Exercise: adjusting the biaxial strain in the (100) plane to set the volume per atom of Sr2MnFeO6 (P4/mmm)

Using SIESTA 5.4.2 with PW91, we search for the biaxial strain in the (100) plane at which the volume per atom of Sr2MnFeO6 (P4/mmm) equals 11.724 Å³ within 0.030 Å³. Calculations can only be run at the following settings: -1.6, -0.8, 0, +0.8 and +1.6 %.

The first calculation is made at 0 % and gives 11.486 Å³. The value so far is too low. Since stretching a crystal usually gives it more volume, the next setting should be +1.6 %, which gives 11.741 Å³. This result is close enough to the target, so no further runs are needed. An interpolation between the runs suggests that the value would be exactly 11.724 Å³ at roughly +1.493 %.